A search by minimum direct gap among crystals that contain magnesium

Question: which of 9 crystals that contain magnesium has a minimum direct gap of 0.5 eV, within 0.1 eV? The minimum direct gap is calculated with PBE in the unnamed plane-wave code, one candidate at a time. Earlier calculations give the formation energy of each candidate:

```
candidate    structure  formation energy (eV/atom)
Mg2ZnCdTe4          Pm                       -0.66
MgCdTe2          I-42d                       -0.67
MgZnO2            R-3m                       -1.98
MgSnO3            C2/m                       -2.00
MgZnCd2S2O2       Amm2                       -1.17
MgPbS2            P3m1                       -0.86
Mg4TeSe3           R3m                       -1.14
MgPbS2          I4/mcm                       -0.83
MgCd3HgTe5        Imm2                       -0.48
```

Earlier results for crystals that contain magnesium show a trend. Those with a higher formation energy mostly have a smaller minimum direct gap. This guides the choice.

The first candidate is MgSnO3. Its minimum direct gap comes out at 2.2 eV. The last result is too high. So a crystal with a higher formation energy is next: MgPbS2 (P3m1), with -0.86 eV/atom. It gives 1.8 eV. Too high. Next comes a crystal with a higher formation energy, MgCd3HgTe5 (-0.48 eV/atom). Result: 0.5 eV. This is the crystal that was sought.